**Finding the biaxial strain in the (001) plane at which ScAlO3 (C2/m) attains a chosen mean nearest-neighbour distance**

At what biaxial strain in the (001) plane does ScAlO3 (C2/m) reach a mean nearest-neighbour distance of 1.913 Å, within 0.001 Å? I addressed this with a series of PBE calculations in VASP 6.6.1. Calculations can be carried out only at the following settings: -2.25, -1.5, -0.75 and 0 %.

I started the search at −1.5 %, which gave 1.917 Å.

Given that stretching a crystal usually moves its atoms apart, and that the value so far was too high, the appropriate next setting was −2.25 %. At this setting I found 1.911 Å.

Neither −2.25 % nor −1.5 % brought the result within the tolerance, although these adjacent settings bracket the target of 1.913 Å. The best of the two is −2.25 %, at 1.911 Å. By linear interpolation, the target would be met at approximately −2.00 %.